Goal of this search: a mean nearest-neighbour distance of 2.8637 Å for Zr5Sb4 (P6_3/mcm), with a tolerance of 0.0020 Å. The setting varied is biaxial strain in the (11-20) plane. Calculations use PBEsol in VASP. We may pick from -3, -2, -1 and 0 %. No other setting can be run.

Run one is at 0 %. It yields 2.8851 Å. Here the result is too high. It is known that stretching a crystal usually moves its atoms apart. Following this, we try −2 %. It yields 2.8631 Å.

It meets the tolerance. In total the search took two runs. Exactly 2.8637 Å lies at about −1.95 %, interpolated between runs.